Finding the pressure that gives Ti (bcc) a set lattice parameter a

The lattice parameter a of Ti (bcc) depends on the pressure. We look for the setting that gives 3.2668 Å, within 0.0020 Å. Each run uses GFN1-xTB in tblite 0.8.0. Our data set gives results at 0, 1.5, 3 and 6 GPa only.

We begin with 0 GPa. This gives 3.2893 Å. Physics points the way here: pressure usually shortens the lattice parameters. With the value too high, we pick 1.5 GPa. The result is 3.2773 Å. We draw a straight line through the last two results. It hits the target near 2.8 GPa. We run at 3 GPa, the closest setting, and get 3.2661 Å. This lies within the tolerance of the target, so the search ends.